This section determines, by PET-OMat-S calculations in UPET 0.3.1, the biaxial strain in the (001) plane that brings the mean nearest-neighbour distance of Si (C2/m) to 2.3594 Å with a tolerance of 0.0006 Å. The set of permitted settings is limited to -0.8, 0, +0.8 and +1.6 %, and any run must use one of these.

A first calculation at 0 % returns 2.3513 Å. It is known that stretching a crystal usually moves its atoms apart. With the present value too low, the search therefore moves to +1.6 %, which returns 2.3593 Å. With this the target of 2.3594 Å is met to within tolerance, and no further runs are needed.